## Finding the pressure that gives RbCl (rock salt) a desired minimum direct gap

Suppose we need the minimum direct gap of RbCl (rock salt) to be 5.609 eV, within 0.030 eV. Calculations with PBE in Elk 10.4.9 tell us which pressure achieves this. The geometries used here come from an earlier relaxation with r2SCAN. Calculations are available only at the following settings: 0, 1.5, 3, 4.5 and 6 GPa.

We begin at 3 GPa and obtain 5.394 eV.

Being below the target, this result calls for a second run to find the trend. At 0 GPa we obtain 4.961 eV.

A straight line through the last two runs reaches the target at about 4.5 GPa. The nearest available setting is 4.5 GPa, which gives 5.557 eV.

The last step went the right way but not far enough, so we go on to 6 GPa, which gives 5.700 eV.

The search ends without a match. The target of 5.609 eV lies between the results for 4.5 GPa and 6 GPa, two neighbouring settings, yet neither is close enough. Of the two, 4.5 GPa comes nearest, with 5.557 eV. Interpolating linearly between them places the target at roughly 5.0 GPa.